Screening of crystals of space group I-4m2 by elastic constant C33

To find which of 15 crystals of space group I-4m2 has an elastic constant C33 of 327.6 GPa within 20.0 GPa, calculations with MACE-MPA-0 in MACE 0.3.16 were carried out candidate by candidate. Earlier calculations have provided the formation energy for each candidate. These values are given below.

| candidate | formation energy (eV/atom) |
|---|---|
| SrFePdGe2 | -0.48 |
| BaCoPtAs2 | -0.62 |
| ZrTi2NbO8 | -3.01 |
| YCoCuP2 | -0.80 |
| ErNiCuSi2 | -0.72 |
| Zn2CuO3 | -1.19 |
| Hf4CN | -0.97 |
| Ga3As2P | -0.37 |
| AlNiAu | -0.07 |
| HfCoNiSi2 | -0.76 |
| NaLu2CuO4 | -2.71 |
| ScNbSi2O8 | -2.99 |
| LaNbSiGeO8 | -2.64 |
| Mg3Te2Se | -1.01 |
| SrMnCoAs2 | -0.61 |

Among crystals of space group I-4m2, a higher formation energy has been found in earlier results to go mostly with a lower elastic constant C33, and the choice of candidates was guided accordingly. A value of 102.6 GPa was obtained for the first candidate, NaLu2CuO4. A crystal with a lower formation energy was needed after this low value, and ZrTi2NbO8, at -3.01 eV/atom, was calculated, giving 324.5 GPa. Since the result corresponds to the target of 327.6 GPa, this crystal was taken as the one sought.